### Matching a prescribed density of states near the Fermi level within a set of films that contain vanadium

Using the unnamed code with PBEsol, I determine which of 9 films that contain vanadium has a density of states near the Fermi level of 0.79 states/eV per atom, to within 0.03 states/eV per atom, by calculating one candidate after another.

Before starting, I collect the known mean nearest-neighbour distance of each candidate from earlier calculations in a table.

| candidate | crystal structure | film | mean nearest-neighbour distance (Å) |
|---|---|---|---|
| Ta2VC3(010) | Immm | 8.7 Å | 2.0756 |
| VMoN2(11-20) | P-6m2 | 6.9 Å | 2.0071 |
| VNi2Si3(111) | – | 12 Å, V at the surface | 2.2992 |
| VW2Si6(010) | C2/m | 9.0 Å | 2.5167 |
| VCr2As2I2(001) | C2/m | 18.4 Å | 2.5480 |
| VNiPt(110) | Pmmm | 8.5 Å | 2.4815 |
| ZrVP(001) | Pnma | 3.9 Å | 2.4636 |
| VW3(010) | Cmmm | 8.9 Å | 2.6287 |
| Ta5V3Pd(100) | – | 10 Å, V at the surface | 2.7010 |

For films that contain vanadium, earlier results show the mean nearest-neighbour distance and the density of states near the Fermi level mostly rising together: a larger mean nearest-neighbour distance, a higher density of states near the Fermi level. I choose the candidates with this in mind.

I start with VCr2As2I2(001). Its density of states near the Fermi level comes out as 0.44 states/eV per atom. Too low. The next candidate has a larger mean nearest-neighbour distance: Ta5V3Pd(100) (2.7010 Å). The result is 1.30 states/eV per atom. From a straight line through the previous two points, I expect the target at a mean nearest-neighbour distance of roughly 2.6103 Å. I calculate VW3(010) (2.6287 Å), the nearest one left, and obtain 0.78 states/eV per atom. This crystal is the one I was looking for, so the search ends here.